# Search among crystals that contain gallium for a crystal with a set volume per atom

The question addressed is which of 11 crystals that contain gallium has a volume per atom of 24.6 Å³, within 0.5 Å³. The volume per atom is calculated one candidate at a time with MACE-MPA-0 in MACE.

The following table gives the mean atomic mass, already known, for each candidate.

| candidate | mean atomic mass (u) |
|---|---|
| Ga4SbAs2P (Pm) | 72.7 |
| NaGaO2 (P6_3/mmc) | 31.2 |
| GaInBiAs (Cm) | 117.1 |
| AlGaCO (R3m) | 31.2 |
| Al2Ga4Sb3P3 (Cm) | 65.9 |
| YGaIn2N4 (Pm) | 55.5 |
| ScAlGa2In4O12 (P1) | 43.1 |
| GaNi4CuSe8 (F-43m) | 71.4 |
| ScGaCu2O4 (P-31m) | 38.2 |
| GaIn3Cu4O8 (P-3m1) | 49.8 |
| AlGaCu2O4 (P312) | 36.0 |

In choosing candidates, use is made of earlier results for crystals that contain gallium, in which a larger volume per atom was mostly found where the mean atomic mass was higher. A first calculation was made for AlGaCO, giving 12.3 Å³. The value is too low. The search moves to a higher mean atomic mass. For Ga4SbAs2P, with 72.7 u, the result is 24.4 Å³. The result matches the target, 24.6 Å³, and this crystal is accepted. The search is completed after two runs.